## Dependence of the density of BaNiS2 (P4/nmm) on strain along [001] under uniaxial stress

The question addressed was at what strain along [001] under uniaxial stress the density of BaNiS2 (P4/nmm) would be 4.95 g/cm³, with a tolerance of 0.01 g/cm³. It was answered by a series of PBE calculations in GPAW. The calculations were restricted to -1, 0, +1 and +2 %, and no other settings were available.

The search began at 0 %, where the result was 4.92 g/cm³.

The current value was too low, and because stretching a crystal usually lowers its density, the search turned to the side this implied. At −1 % the result was 4.95 g/cm³. This value satisfied the tolerance set for the target, and the search finished after two runs in total.